The question is at which pressure the volume per atom of Pt (fcc) reaches 14.969 Å³, within 0.010 Å³. We answer it with PBEsol calculations in the unnamed plane-wave code. The settings we can actually compute are 0, 1.5, 3 and 6 GPa, and no others.

At 0 GPa the result is 15.039 Å³.
We are too high at the moment. We know that pressure lowers the volume per atom. That points to 1.5 GPa, which gives 14.962 Å³.
This is close enough to 14.969 Å³, within the tolerance. The search ends after two runs.
An interpolation between the runs puts the exact target, 14.969 Å³, near 1.36 GPa.